Among 11 crystals that contain scandium, we look for one whose band gap is 3.24 eV, to within 0.10 eV. Each candidate is calculated in turn with PBE, using GPAW.

For every candidate the mean atomic mass is already known, and the table below lists it.

```
candidate     structure  mean atomic mass (u)
ScCdSi            P-6m2                  61.8
LaScO3            P-3m1                  46.4
YSc2Sb3            Immm                  90.7
Sc3AlSi           Pm-3m                  38.0
ScGaO3             C2/m                  32.5
KScO2              R-3m                  29.0
ScNbGe2          Pmn2_1                  70.8
ScInN2              R3m                  46.9
Sc2PdPt         Heusler                  97.9
Sc2AlIn3N6         P2/m                  45.4
Sc2GaInCd2C4      I-42m                  54.7
```

The choice is guided by what earlier results show for crystals that contain scandium: a higher mean atomic mass usually comes with a smaller band gap.

1. Starting with ScNbGe2, we find a band gap of 0.00 eV.
2. The value falls short, so we pick ScGaO3, whose mean atomic mass is lower at 32.5 u. It yields 3.27 eV.

This crystal satisfies the search, which ends here after two runs.